I searched for the biaxial strain in the (100) plane at which the mean nearest-neighbour distance of TaNb5N6 (Pmm2) is 2.248 Å, give or take 0.001 Å, using PET-OMat-S in UPET 0.3.1. For the setting itself, the options are limited to -1, -0.5, 0, +0.5 and +1 %.

I started at 0 %, which gave 2.237 Å. With the current value too low, and given that stretching a crystal usually moves its atoms apart, the sensible next step was +0.5 %. It produced 2.243 Å. The last two runs, joined by a straight line, point to roughly +0.92 %. I used +1 %, the closest available, and it gave 2.248 Å. Since that falls inside the tolerance, no further runs were needed. In total it took three runs.